Goal: a Fermi velocity of 2.922 ×10⁵ m/s (within 0.010 ×10⁵ m/s) for CuIr (WC type), reached by changing the biaxial strain in the (0001) plane. Calculations were done with PBEsol in VASP. Only the settings 0, +0.75, +1.5 and +2.25 % were available for the runs.

At 0 %, the first calculation gave 3.013 ×10⁵ m/s. After the first run at the end of the range gave too high a value, the only settings left were on one side of it. We ran +1.5 % next. The result was 2.829 ×10⁵ m/s.

Drawing a straight line through the last two results put the target near +0.74 %. The closest setting we could use was +0.75 %. It gave 2.916 ×10⁵ m/s. It lay within the tolerance, and the search stopped there.